This section identifies a crystal among 16 crystals that contain tin whose Debye temperature equals 260.1 K within 20.0 K. Each candidate is calculated in turn with PBE in GPAW.

For each candidate, the mean nearest-neighbour distance is known from earlier calculations, as the following table shows.

\begin{tabular}{lr}
\hline
candidate & mean nearest-neighbour distance (Å) \\
\hline
CdSnS3 (R-3) & 2.57 \\
Si5Sn (I-4m2) & 2.42 \\
Cs2SnBr6 (Fm-3m) & 2.95 \\
ZnSnAsP (Cc) & 2.46 \\
SnO2 (P4\_2/mnm) & 2.08 \\
Cs2SnF6 (P-3m1) & 2.28 \\
Si3Sn (P3m1) & 2.44 \\
SnPbTe2 (R-3m) & 3.22 \\
GeSnO4 (Cmmm) & 1.95 \\
Si5SnC6 (P31m) & 1.92 \\
SiGe3Sn2 (Cm) & 2.52 \\
GeSn (zinc blende) & 2.69 \\
Zr3TiNi4Sn4 (P-43m) & 2.63 \\
SnPbTe2 (P4/mmm) & 3.24 \\
SnC (wurtzite) & 2.19 \\
CdCu2Sn (P-6m2) & 2.61 \\
\hline
\end{tabular}

The choice of candidates follows a trend seen in earlier results for crystals that contain tin. In these, a larger mean nearest-neighbour distance usually comes with a lower Debye temperature. We start with SnPbTe2 (R-3m) and obtain a Debye temperature of 194.4 K. To bring the value up, we move to Cs2SnBr6, which has a smaller mean nearest-neighbour distance (2.95 Å). Its result is 97.5 K. Cs2SnBr6 departs from the expected trend and moves the value away from the target. Other factors than the mean nearest-neighbour distance play a role, and the search continues. A smaller mean nearest-neighbour distance should raise the result, so we calculate Zr3TiNi4Sn4, with 2.63 Å, and find 383.6 K. From a straight line through the two most recent results, the target corresponds to a mean nearest-neighbour distance of about 2.77 Å. The closest remaining crystal is GeSn (2.69 Å), with a result of 248.1 K. The value matches the target of 260.1 K within the tolerance, so this crystal ends the search after four runs.